# Finding a crystal with a wanted effective electron mass among crystals that contain cadmium

Which of 12 crystals that contain cadmium has an effective electron mass of 0.116 mₑ, within 0.020 mₑ? We calculate the effective electron mass for one candidate at a time with revTPSS in VASP. PBE was used for the relaxation that preceded these calculations.

From earlier calculations, the candidates have these band gaps:

| candidate | structure | band gap (eV) |
|---|---|---|
| Ga2CdSe4 | I-4 | 1.5 |
| AlGaCd3SnO8 | Cm | 0.6 |
| Mn2CdO4 | Fddd | 1.0 |
| Ga2Cd3SnO8 | Cm | 0.4 |
| ZnCdTe2 | R3m | 0.8 |
| Li4Cd2SiGeO8 | C2 | 2.7 |
| Li2CdSiO4 | C222_1 | 2.9 |
| Li2CdGeO4 | C222_1 | 2.5 |
| CdSn2O5 | Cmcm | 0.4 |
| Cd6HgTe7 | R3m | 0.4 |
| Al2Cd3SnO8 | Cm | 0.7 |
| Cd3TeSeS | Imm2 | 0.6 |

For crystals that contain cadmium, earlier results show that a larger band gap mostly goes with a larger effective electron mass. This guides the choice.

Starting with Li4Cd2SiGeO8, we obtain 0.430 mₑ. That is too high. So we take a crystal with a smaller band gap: Ga2CdSe4, at 1.5 eV. It gives 0.146 mₑ. The value is too high. Next comes Mn2CdO4, whose band gap is smaller, at 1.0 eV. It gives 0.869 mₑ. With Mn2CdO4, the value moved away from the target. So the band gap does not settle the result by itself. We keep searching. We need to come down, so we choose Ga2Cd3SnO8, whose band gap is smaller, at 0.4 eV. This gives 0.126 mₑ. This is the crystal we looked for.